Calculations with GPAW at the revPBE+D3 level are applied to 10 crystals that contain arsenic, one at a time, to find a crystal whose band gap is 0.36 eV within 0.06 eV. All crystals were first relaxed at the PBEsol level, and these structures were then used throughout.

Listed below is the known mean atomic mass of each candidate crystal.

| candidate | mean atomic mass (u) |
|---|---|
| Al6As5P (P3m1) | 47 |
| Ga5SbAs6 (Pmm2) | 77 |
| Ga2AsP (Pmn2_1) | 61 |
| AlGa5As6 (Pmm2) | 69 |
| Ga6As5P (P3m1) | 69 |
| AlGa2As2P (I-4m2) | 58 |
| Ga2AsP (Cm) | 61 |
| In6As5P (P3m1) | 91 |
| Ga5InAs6 (Pmm2) | 76 |
| Ga2InSb2As (P3m1) | 95 |

For crystals that contain arsenic, earlier results show that the mean atomic mass and the band gap mostly move in opposite directions, with a higher mean atomic mass usually coinciding with a smaller band gap, and the search made use of this.

Calculated first, Ga2InSb2As has a band gap of 0.00 eV.

Too low a result leads next to In6As5P, whose mean atomic mass of 91 u is lower, and the calculation gives 0.00 eV.

Since the target is undershot, the next candidate is Ga5SbAs6, whose mean atomic mass is lower at 77 u, and it returns 0.00 eV.

Because the last value is too low, AlGa5As6 is chosen next for its lower mean atomic mass of 69 u, yielding 0.84 eV.

The linear estimate points to a mean atomic mass of about 74 u, and among the crystals still available Ga5InAs6, at 76 u, lies closest. It gives 0.34 eV.

This crystal is therefore the one that was sought, and the search ended there.